The task is to find, among 14 crystals of space group F-43m, one whose minimum direct gap is 1.1 eV within 0.1 eV. Calculations use LDA in VASP, one crystal at a time. Known formation energy of the candidates, from earlier calculations, is listed below.

| candidate | formation energy (eV/atom) |
|---|---|
| KCaHfNbO6 | -3.311 |
| Sc4GaCuO8 | -3.178 |
| KSrZrNbO6 | -3.259 |
| NaZrNbPbO6 | -2.819 |
| MgZrInIr | -0.547 |
| MgZrTlIr | -0.341 |
| SrCaZrHfO6 | -3.644 |
| Be5Pt | -0.488 |
| BaSrTiSnO6 | -3.082 |
| CaLiHfNbO6 | -3.218 |
| BaNaZrNbO6 | -3.270 |
| RbCaHfNbO6 | -3.280 |
| BaNaZrTaO6 | -3.330 |
| MgZrAlIr | -0.683 |

Among crystals of space group F-43m, a higher formation energy has mostly gone with a smaller minimum direct gap in earlier results, and the choice follows this.

The first candidate is NaZrNbPbO6. Its minimum direct gap comes out at 2.5 eV. Above the target. A higher formation energy is tried with MgZrAlIr (-0.683 eV/atom), which gives 1.4 eV. The result exceeds the target, so the search moves to a higher formation energy: MgZrTlIr (-0.341 eV/atom) yields 1.1 eV. That matches the target of 1.1 eV, so this is the crystal sought. The search ends after three runs.